# A target density among crystals of space group R3

Among 16 crystals of space group R3, we look for one with a density of 4.66 g/cm³ ± 0.20 g/cm³. Candidates are calculated one by one with LDA in VASP.

The table lists the known mean atomic mass of each candidate.

```
candidate,mean atomic mass (u)
Sc2TiZnO6,30
Y2AlInO6,42
HfTiNi2O6,44
Ni3PtSi4,60
LuScTiGeO6,44
LiNb2AgO6,40
ScGaIn2O6,44
Ru2SnPbO6,62
MgZnSn2O6,42
Fe4Si3Sn,53
Fe3RuPb4,137
MgZn4CdO6,41
ScAl2GaO6,26
HfTiPt2O6,71
HfTiPd2O6,54
YAl5N6,26
```

The choice uses a trend from earlier results for crystals of space group R3: where the mean atomic mass is higher, the density is mostly higher. The search starts with LuScTiGeO6, which gives 6.10 g/cm³. The value exceeds the target, so the choice moves to a lower mean atomic mass. ScAl2GaO6 (26 u) gives 4.70 g/cm³. That is the crystal we were looking for, found after two runs.